# Setting the volume per atom of LaYO3 (P3m1) by varying the biaxial strain in the (0001) plane

At which biaxial strain in the (0001) plane does the volume per atom of LaYO3 (P3m1) come to 14.447 Å³, within 0.020 Å³? This question is answered here with rev-vdW-DF2 calculations in VASP 6.6.1. Only the settings -3.6, -2.4, -1.2 and 0 % were available for the runs.

Starting at 0 %, the calculation returns 14.928 Å³.

Physics gives a clear hint here: stretching a crystal usually gives it more volume. With the value too high, the next setting to try was −1.2 %, and it produced 14.776 Å³.

Drawing a straight line through the last two results, the target would be reached at about −3.8 %. The closest setting available is −3.6 %, and it gives 14.455 Å³.

Since this result lies within the tolerance, the search was complete after three runs.